We seek the biaxial strain in the (10-10) plane for which the calculated density of Sc3Al3Ga5BN12 (P31m) equals 4.65 g/cm³ within 0.01 g/cm³. All runs use PET-MAD-S 1.6 in UPET 0.3.1. The admissible settings are -3, -2, -1 and 0 %, and no values between them are computed.

At 0 %, the starting point, the result is 4.54 g/cm³.

The value so far is too low. Since stretching a crystal usually lowers its density, the next setting is -2 %, which gives 4.65 g/cm³.

This is within the tolerance, so the search ends.